At which pressure does the volume per atom of LaYSc2O6 (R32) come to 13.00 Å³, within 0.04 Å³? We answer this with PBE calculations in Quantum ESPRESSO. Calculations are only available at the following settings: 0, 2, 4 and 8 GPa.

Our first run is at 0 GPa and gives 13.12 Å³. So far the result is too high. We know that pressure lowers the volume per atom, and that points the search toward 4 GPa. The run with 4 GPa gave 12.78 Å³. From a straight line through the two latest points, the target should lie near 1.4 GPa. At 2 GPa, the nearest available setting, we get 12.94 Å³. The search ends without a match. Results for 0 GPa and 2 GPa, two neighbouring settings, fall on either side of 13.00 Å³, and neither is close enough. The nearest is 2 GPa, which gave 12.94 Å³. Interpolating linearly between them gives about 1.3 GPa for the target.